Strain along [001] under uniaxial stress as a control parameter for the mean nearest-neighbour distance of CoSbS (P2_13)

The question addressed here is the strain along [001] under uniaxial stress needed for the mean nearest-neighbour distance of CoSbS (P2_13) to reach 2.350 Å within 0.001 Å. It is answered by PET-OMAD-S calculations run in UPET 0.3.1. Calculations are available only at -1.5, -1, -0.5 and 0 %.

The first run, at -1.5 %, gives 2.337 Å.

So far the value is too low. It is known that stretching a crystal usually moves its atoms apart. The next run accordingly used -1 % and obtained 2.344 Å.

A straight line through the previous two results crosses the target at about -0.57 %. Taking the nearest available setting, -0.5 %, yields 2.350 Å.

This lies within the tolerance, and the search ends after three runs.

For reference, the runs described above are listed below in the sequence in which they were made.

```
strain (%)  mean nearest-neighbour distance (Å)
-1.5                                      2.337
-1                                        2.344
-0.5                                      2.350
```